Biaxial strain in the (100) plane needed for the target volume per atom of SiGe (Pmma)

The task is to find the biaxial strain in the (100) plane giving SiGe (Pmma) a volume per atom of 20.9 Å³, to within 0.1 Å³. Runs are done with PBEsol in VASP 6.6.1. Runs are possible only at -1.2, 0, +1.2 and +2.4 %.

At +2.4 %, the first run gives 22.1 Å³. It is known that stretching a crystal usually gives it more volume. With the value too high, the next setting is 0 %, and it gives 21.3 Å³. A linear estimate from the last two runs puts the target near -1.2 %. We run at -1.2 %, the closest available setting, and get 20.9 Å³. The target, 20.9 Å³, is met within tolerance. Search complete.